Biaxial strain in the (001) plane required for a target volume per atom in CdHgS2 (P-4m2)

The question addressed is at which biaxial strain in the (001) plane the volume per atom of CdHgS2 (P-4m2) comes to 26.334 Å³, within 0.020 Å³. It is answered with PBE calculations in CP2K. Only the settings -2.25, -1.5, -0.75 and 0 % are available for runs.

At 0 %, a value of 26.718 Å³ is obtained in the first run.

Because stretching a crystal usually gives it more volume, and the value so far is too high, the search was moved to -0.75 %. A value of 26.603 Å³ was found.

By linear estimate, the target should be reached at about -2.50 %. The next run is therefore made at -2.25 %, which gives 26.347 Å³.

This lies within the tolerance of the target, and the search is stopped here.

All runs are reported below in the sequence in which they were performed.

| strain (%) | volume per atom (Å³) |
|---|---|
| 0 | 26.718 |
| -0.75 | 26.603 |
| -2.25 | 26.347 |